Task for Cd4TeSe3 (Cm): tune the share of Te replaced by S until the volume per atom hits 30.593 Å³, within 0.100 Å³. All runs use PET-OMat-S in UPET 0.3.1. The only settings we can calculate are 0, 33.3, 66.7 and 100 %.

First run at 100 %: 28.942 Å³. The first run sits at an end of the available settings and comes out too low. That leaves settings on one side only. Next is 66.7 %, which gives 29.726 Å³. Drawing a straight line through the last two points puts the target near 30 %. At 33.3 %, the nearest option, we obtain 30.569 Å³. This meets the target of 30.593 Å³, so no further runs are needed.